**Adjusting thickness of a hydrogen-capped film with (010) faces in SiGe (Ama2) until the band gap matches the target**

I want to find the thickness of a hydrogen-capped film with (010) faces at which the band gap of SiGe (Ama2) reaches 0.84 eV, within 0.06 eV, using PBE calculations in CP2K 2026.2. The structures are not relaxed at this level. I took them from a PBEsol relaxation done beforehand. The settings open to me are 5.5, 11.1, 16.6 and 22.2 Å, and nothing else.

The first run, at 11.1 Å, gives 1.15 eV.

Too high. With a single point I cannot tell the direction, so I tried 16.6 Å as well and got 0.84 eV. That matches 0.84 eV within tolerance. Done.